## Tuning the density of Mg2Zn5O7 (R3m) by pressure

For Mg2Zn5O7 (R3m), we look for the pressure that gives a density of 5.158 g/cm³ within 0.020 g/cm³, using PBEsol calculations in Quantum ESPRESSO 7.5. We restrict the calculations to the settings 0, 4, 8, 12 and 16 GPa, since the setup admits no others.

At 0 GPa, the first calculation yields 4.894 g/cm³.

So far the value is too low. We know that pressure raises the density. The next run therefore uses 8 GPa and returns 5.152 g/cm³.

The value falls within the tolerance. We stop the search.